Matching a prescribed electron affinity within films that contain gallium

Among 13 films that contain gallium, one with an electron affinity of 4.8 eV within 0.1 eV is sought. Candidates are calculated one after another using PBEsol in GPAW. All structures had been relaxed with PBE prior to the calculations reported here. From earlier calculations, the candidates have the following values of band gap.

```
candidate	crystal structure	film	band gap (eV)
GaIn2N3(100)	Cmc2_1	5.2 Å	0.21
Al5GaAs6(10-10)	P31m	18.2 Å	1.24
Ga3Sb2As(11-20)	P3m1	8.6 Å	0.73
GaSb(110)	zinc blende	11.0 Å	0.44
Al2GaInP4(010)	Cm	9.9 Å	1.07
Ga4BiSbP2(11-20)	–	8 Å, Bi at the surface	1.00
GaP(11-20)	–	8 Å, P at the surface	1.71
GaInO3(0001)	R-3	4.8 Å	1.24
Sc2GaN3(10-10)	P-3m1	5.5 Å	2.01
Ga3SbAsP(100)	Imm2	8.2 Å	0.67
GaIn2As3(100)	Imm2	4.3 Å	1.54
GaAlSb2(11-20)	P3m1	8.8 Å	0.95
AlGa4P5(100)	I-4	17.4 Å	1.14
```

In earlier work on films that contain gallium, crystals with a larger band gap were mostly found to have a smaller electron affinity. The search uses this tendency to select candidates.

For the first candidate, GaInO3(0001), the calculation gives 4.2 eV.

This is too low, so a crystal with a smaller band gap is taken next: GaSb(110), whose band gap is 0.44 eV. It gives 4.0 eV.

With GaSb(110), the result moves away from the target, which shows that the band gap is not all that counts. The search is continued. As the result falls short of the target, the next candidate has a smaller band gap. This is GaIn2N3(100), at 0.21 eV, which gives 4.8 eV.

This crystal thus meets the target of 4.8 eV within the tolerance and ends the search after three runs.